Among 11 crystals that contain zirconium, one with a band gap of 4.6 eV, within 0.1 eV, is sought. Each candidate gets its own LDA calculation in VASP 6.6.1. Mean nearest-neighbour distance of each candidate, from earlier calculations:

```
candidate,mean nearest-neighbour distance (Å)
Zr5Hf3N8 (P3m1),2.2475
Zr2Hf2TiN5 (I4mm),2.1764
ZrTi2GeO8 (Cm),1.9083
ZrNiSi2Ge2 (F222),2.6445
ZrHf2TiO8 (I-4),1.9614
ZrPtGe2 (Pmma),2.6372
Sr2ZrRuO6 (I4/m),2.0916
Y2ZrSiO7 (Cm),1.8468
ZrHfTi2O8 (Pm),1.8720
ZrHf2Se2S4 (C2/m),2.5389
SrZr2PbO6 (Cmmm),2.1774
```

Guide for the choice: in earlier results for crystals that contain zirconium, mean nearest-neighbour distance and band gap mostly move in opposite directions, a larger mean nearest-neighbour distance with a smaller band gap.

First candidate: SrZr2PbO6, with a band gap of 2.9 eV. To raise the result, the next crystal has a smaller mean nearest-neighbour distance: ZrTi2GeO8, at 1.9083 Å. Its calculation gives 2.5 eV. For ZrTi2GeO8 the value moved away from the target, against the rule of thumb. The mean nearest-neighbour distance alone does not decide, and the search continues. To raise the result, the next crystal has a smaller mean nearest-neighbour distance: Y2ZrSiO7, at 1.8468 Å. Its calculation gives 4.6 eV. This is the crystal sought, and the search ends.